For Ir2RuWO8 (Cmmm), we look for the biaxial strain in the (010) plane at which the density comes to 9.888 g/cm³ within 0.010 g/cm³. All runs use PET-OMat-S and are done in UPET. Runs can be done at -1, -0.5, 0, +0.5 and +1 %, but not at any setting in between or beyond.

We start at −1 % and get 10.030 g/cm³. The value we have is too high, and we know that stretching a crystal usually lowers its density. That points us to −0.5 %. This run gives 9.957 g/cm³. From a straight line through the two latest results, the target should be reached at about −0.03 %. Running at 0 %, the nearest option, gives 9.882 g/cm³. That meets the target of 9.888 g/cm³. The search is complete after three runs.